## Adjusting pressure to set the Grüneisen parameter of NaCl (rock salt)

For NaCl (rock salt), the pressure giving a Grüneisen parameter of 1.466, within 0.010, was sought. The runs used PBEsol in VASP. Runs were available for 0, 2, 4 and 6 GPa, and only for these.

At 0 GPa, the starting point, the result was 1.642.

The value from the first run was too high. That run had used an extreme setting, so all remaining settings lay on one side of it, and 4 GPa came next, giving 1.442.

With the target between the values at 0 GPa and 4 GPa, the setting 2 GPa was chosen from between them. It gave 1.502.

Neither 2 GPa nor 4 GPa gave a result within the tolerance, although the target of 1.466 lay between their results and no available setting lay between them. The closest result was 1.442, for 4 GPa. A straight line between the two results reached the target at about 3.2 GPa.